Out of 15 crystals that contain gallium, one with a band gap of 2.5 eV is sought, within 0.1 eV. Each candidate is calculated in turn with r2SCAN in GPAW 26.7.0. For each candidate, the mean nearest-neighbour distance is already known from previous calculations. The table lists these values.

```
candidate           mean nearest-neighbour distance (Å)
ZnGa2S4 (I-42m)                                   2.306
GaGe (NiAs type)                                  2.700
LiGaPd2 (Heusler)                                 2.602
MgGaAu2 (P6_3/mmc)                                2.714
GaBP2 (R3m)                                       2.082
GaAlAs2 (R-3m)                                    2.641
Ta3Nb3GaPt (R3)                                   2.644
Al2GaN3 (P3m1)                                    1.901
Ga2HgS4 (I-4)                                     2.336
GaAgTe2 (P-42_1m)                                 2.803
AlGa4As5 (Cm)                                     2.458
Al2GaInSb4 (P-4m2)                                2.689
ZnAlGaS4 (I-4)                                    2.280
GaInAs2 (Imma)                                    2.718
GaAlN2 (R-3m)                                     2.056
```

Among crystals that contain gallium, a larger mean nearest-neighbour distance mostly goes with a smaller band gap, according to earlier results. The search uses this as a guide.

The first candidate is GaAgTe2. Its band gap comes out as 0.0 eV. That is too low, so the next candidate has a smaller mean nearest-neighbour distance: ZnAlGaS4, with 2.280 Å. It gives 3.5 eV. Joining the last two results by a straight line suggests a mean nearest-neighbour distance of about 2.429 Å. AlGa4As5, at 2.458 Å, is the nearest remaining candidate and gives 1.3 eV. A linear estimate through the last two points gives a mean nearest-neighbour distance of about 2.361 Å. The nearest candidate still untried is Ga2HgS4, at 2.336 Å, and it gives 2.1 eV. A straight line through the last two results puts the target at a mean nearest-neighbour distance of about 2.275 Å. Of the remaining candidates, ZnGa2S4 comes nearest, with 2.306 Å, and gives 2.5 eV. This is the crystal the search was aiming for.